# Crystals of space group Fm-3m: which one has the wanted elastic constant C44

This search covers 14 crystals of space group Fm-3m. The goal is an elastic constant C44 of 22.30 GPa, within 1.00 GPa. Each candidate is calculated in turn with PET-MAD-S 1.6 in UPET 0.3.1.

For reference, the table gives the formation energy of all candidates. The numbers are from earlier calculations.

| candidate | formation energy (eV/atom) |
|---|---|
| Li6MgCl8 | −2.0998 |
| Cs2InCuI6 | −1.1432 |
| Cs2CdPbCl6 | −1.8009 |
| Rb2CaZnBr6 | −1.8972 |
| Rh7Sn | −0.1173 |
| Li3Au | −0.3920 |
| Cs2SnPbCl6 | −1.7183 |
| Sr3In | −0.1994 |
| Cs2CdPbBr6 | −1.6023 |
| LaSc3 | 0.1133 |
| Cs2CdPbI6 | −1.3020 |
| Cs2CdPbF6 | −2.7422 |
| Cs2LiLaCl6 | −2.4823 |
| Ca3Al | −0.0671 |

Earlier results for crystals of space group Fm-3m show a trend. Those with a higher formation energy mostly have a higher elastic constant C44. This trend guides the choice of candidates.

First, Rh7Sn is calculated. It gives 146.76 GPa. The value is too high. The next crystal, Cs2CdPbF6, has a lower formation energy of −2.7422 eV/atom. The result is 14.43 GPa. A straight line through the last two results puts the target at a formation energy of about −2.5861 eV/atom. Of the crystals left, Cs2LiLaCl6 comes nearest, with −2.4823 eV/atom. It gives 11.64 GPa. The result for Cs2LiLaCl6 moved away from the target, against the rule of thumb. So the formation energy is not all that counts. The search goes on. Since the value is too low, the next candidate has a higher formation energy: Li6MgCl8, with −2.0998 eV/atom. Result: 22.60 GPa. The result is within the tolerance of the target. This crystal is the answer, found after four runs.